Finding the share of Sr replaced by Ba that sets the lattice parameter a of SrS (rock salt)

At which share of Sr replaced by Ba does the lattice parameter a of SrS (rock salt) reach 6.0385 Å, within 0.0200 Å? Calculations with PET-MAD-S 1.6 in UPET answer this. Only the values 0, 25, 75 and 100 % can be sampled in the calculations.

We start at 75 %. The result is 6.3385 Å. Too high so far. To find the direction, a second run is made at 25 %, giving 6.1544 Å. The value moved toward the target but did not reach it. The next run goes further, to 0 %. It gives 6.0481 Å. The result is within the tolerance, so the search stops. In total we made three runs.